In this example, the biaxial strain in the (0001) plane is sought at which the mean nearest-neighbour distance of Nb2TeSeS2 (R3m) reaches 2.550 Å, within 0.001 Å. The question is answered by calculations with PBE+D3(BJ) in VASP. The choice of settings is limited, since a run can be set up only at -1.5, -0.75, 0, +0.75 and +1.5 %.

At 0 %, the first run gives 2.538 Å. The result obtained so far is too low. This can be corrected by using the fact that stretching a crystal usually moves its atoms apart. On that basis +0.75 % is chosen, giving 2.543 Å. The next setting is found with a straight line through the last two runs, which meets the target at about +1.80 %. At +1.5 %, the nearest setting available, a value of 2.550 Å is obtained. The result is close enough to the target, 2.550 Å, and no further runs are needed. In total, three runs were made.